The target is a Drude plasma energy of 2.644 eV, within 0.100 eV, among 12 crystals that contain titanium. The Drude plasma energy is obtained for one candidate at a time from PBEsol calculations in the unnamed code. For each candidate, the Fermi velocity has been obtained in earlier calculations. These values are as follows.

| candidate | structure | mean Fermi velocity (×10⁵ m/s) |
|---|---|---|
| TiTaN2 | P-3m1 | 3.6 |
| TiMoC | P3m1 | 2.1 |
| Ti2AlPt | I4/mmm | 3.4 |
| TiTaN2 | P-6m2 | 3.9 |
| TiTaCN | R3m | 6.8 |
| TiTaCu2 | Pmmm | 4.0 |
| TiMoSi | P3m1 | 3.1 |
| TiCu | P3m1 | 2.0 |
| TiMoGe | P3m1 | 2.8 |
| Ti2InCu | I4/mmm | 3.4 |
| Ti2AlAg | P3m1 | 2.6 |
| TiAl2Rh | P-6m2 | 3.3 |

Within crystals that contain titanium, earlier results show a higher Drude plasma energy mostly accompanying a higher Fermi velocity, which guides the selection.

A first calculation for TiTaN2 (P-6m2) yields 4.490 eV.

The result lies above the target. Moving to a lower Fermi velocity, the next candidate is TiMoC, at 2.1 ×10⁵ m/s, and it gives 2.327 eV.

A straight line through the last two results puts the target at a Fermi velocity of about 2.4 ×10⁵ m/s. Of those left, Ti2AlAg comes nearest (2.6 ×10⁵ m/s), and it gives 2.619 eV.

Having reached the target after three runs, the search ends with this crystal.